A search over share of Sn replaced by Ge for a target volume per atom of Sn3N4 (P6_3/m)

At which share of Sn replaced by Ge does Sn3N4 (P6_3/m) have a volume per atom of 16.729 Å³, within 0.200 Å³? We answer this question with PET-OMAD-S calculations in UPET 0.3.1. The calculations are possible at 0, 16.7, 66.7, 83.3 and 100 % and at no other setting.

The first run, at 100 %, gives 12.367 Å³. I start at one end of the range, and the result falls short. This leaves settings on one side only. With 66.7 %, the value becomes 13.733 Å³. The last change helps but falls short, so the next run goes further, to 16.7 %. It yields 15.543 Å³. We are moving the right way but have not yet reached the target, so we continue to 0 % and obtain 16.594 Å³. This lies within the tolerance of the target, so the search ends after four runs.